# Crystals of space group P-6m2 that contain oxygen: screening by density

Which of 11 crystals of space group P-6m2 that contain oxygen has a density of 6.2 g/cm³, within 0.2 g/cm³? To answer this, the density is computed for each candidate in turn, with PBE in the unnamed plane-wave code. Known values of the mean atomic mass for all candidates are given in the table.

| candidate | mean atomic mass (u) |
|---|---|
| Ti3BiO3 | 57.23 |
| Zn5O3 | 46.86 |
| NaTa3O2 | 99.64 |
| TaHO2 | 53.49 |
| Ta2B2O | 79.90 |
| Mg3NbO2 | 32.97 |
| ZnO4 | 25.88 |
| CaAs2O5 | 33.74 |
| Nb3Si2O | 58.48 |
| La2O | 97.94 |
| TiO2 | 26.62 |

The choice was guided by a trend found in earlier results for crystals of space group P-6m2 that contain oxygen: where the mean atomic mass is higher, the density is mostly higher as well. Ta2B2O is calculated first and gives 9.7 g/cm³. To lower the result, a candidate with a lower mean atomic mass is selected: Zn5O3 (46.86 u), giving 4.9 g/cm³. By a straight line through the last two points, the target corresponds to a mean atomic mass of about 55.81 u. Ti3BiO3, with 57.23 u, is the closest of the remaining crystals and gives 5.1 g/cm³. Since the result is too low, Nb3Si2O is chosen next for its higher mean atomic mass of 58.48 u. Its calculated value is 6.1 g/cm³. As the result lies within the tolerance, the search ended with this crystal.